## Tuning the lattice parameter a of Ti2AlC (P6_3/mmc) by pressure

Objective: find the pressure at which the lattice parameter a of Ti2AlC (P6_3/mmc) reaches 2.9824 Å within 0.0040 Å. Each run is a PBEsol calculation in GPAW 26.7.0. Runs are available only at the following settings: 0, 5, 10 and 15 GPa.

First run: setting 15 GPa, result 2.9575 Å.

Because pressure usually shortens the lattice parameters, and the value obtained so far is too low, the search moves to 10 GPa. This run gives 2.9819 Å.

This value lies within the tolerance around the target of 2.9824 Å, so the search stops here.